Finding the biaxial strain in the (001) plane at which Si3GeSn2 (Imm2) reaches a target strain normal to the plane

To locate the biaxial strain in the (001) plane at which Si3GeSn2 (Imm2) attains a strain normal to the plane of -1.5 % within 0.2 %, we performed r2SCAN calculations in VASP at several settings. Only the settings -2, -1, +1 and +2 % are admissible in the runs, which means that the search proceeds over these values alone.

We begin at -2 %, where the calculation yields 1.6 %. As the current result is too high and a crystal that is stretched in a plane usually gets thinner across it, the search continues on the side this indicates, with +1 %. That run gives -0.8 %.

Fitting a straight line to the last two results suggests a setting of about +1.9 %. The run at +2 %, which is closest to this estimate, gives -1.6 %. The target of -1.5 % is thus met within the tolerance, which concludes the search.

The complete sequence of runs, from the first to the last, is given in the following table.

```
strain (%)  normal strain (%)
-2                        1.6
1                        -0.8
2                        -1.6
```